This section locates the strain along [001] under uniaxial stress at which the calculated density of SnPbTe2 (P4/mmm) equals 7.40 g/cm³, within 0.01 g/cm³. All runs use PBEsol in VASP 6.6.1. Runs can be carried out only at 0, +0.8, +1.6 and +2.4 %, with no intermediate settings.

The first run, at +1.6 %, gives 7.35 g/cm³. +0.8 % is chosen next because the value is too low and stretching a crystal usually lowers its density. This run gives 7.40 g/cm³. No further adjustment is required, as this result meets the tolerance.